Which of the crystals that contain zinc has the wanted effective hole mass

Which of 13 crystals that contain zinc has an effective hole mass of 1.016 mₑ, within 0.040 mₑ? The effective hole mass is calculated with rVV10 in the unnamed plane-wave code, one candidate at a time.

The following table collects the minimum direct gap of the candidates from earlier calculations.

| candidate | structure | minimum direct gap (eV) |
|---|---|---|
| ZnPbSe2 | P6_3mc | 0.893 |
| ZnPb2F6 | I4/mmm | 4.026 |
| ZnMoO4 | C2/c | 2.650 |
| ZnH10C10N2F4 | P2_1/c | 2.702 |
| ZnPbSe2 | P3m1 | 1.164 |
| ZnGeO2 | P2_1/m | 1.602 |
| ZnSi2H6 | P2_1/c | 2.740 |
| ZnPbS2 | P-6m2 | 0.352 |
| ZnPbTe2 | P6_3mc | 0.990 |
| ZnPbTe2 | P3m1 | 1.196 |
| ZnPb2Br6 | I4/mmm | 1.803 |
| ZnGe2H6 | P2_1/c | 2.574 |
| ZnPbO2 | P2_1/m | 1.554 |

Within crystals that contain zinc, the effective hole mass has mostly been larger where the minimum direct gap is larger, according to earlier results. This rule, limited to crystals that contain zinc, steers the choice of candidates.

The first calculation, for ZnPbSe2 (P6_3mc), gives an effective hole mass of 0.762 mₑ. The value is too low. A larger minimum direct gap should help, so ZnPbSe2 (P3m1) (1.164 eV) is next. Its result is 0.448 mₑ. Contrary to the rule of thumb, ZnPbSe2 (P3m1) takes the value further from the target. Clearly the minimum direct gap is not the only factor, and we go on. Since the result lies below the target, we turn to a crystal with a larger minimum direct gap. This is ZnPb2Br6, at 1.803 eV, and it gives 1.022 mₑ. With this result the search is complete, and this is the crystal that was looked for.